At which share of Hf replaced by Sn does the density of HfC (zinc blende) come to 8.160 g/cm³, within 0.200 g/cm³? We answered this with PET-OMat-S calculations in UPET 0.3.1. Only 0, 25, 50, 75 and 100 % are available as settings for the runs.

We started at 25 %. This gives 8.983 g/cm³. Since the result is too high, we tried 75 % to see the trend. It gives 7.338 g/cm³. A straight line through the last two runs points to about 50 %. The run at 50 %, the nearest setting, gives 8.112 g/cm³. This lies within the tolerance, which ends the search after three runs.

The table below lists all runs in the order in which they were made.

```
share replaced (%)  density (g/cm³)
25                            8.983
75                            7.338
50                            8.112
```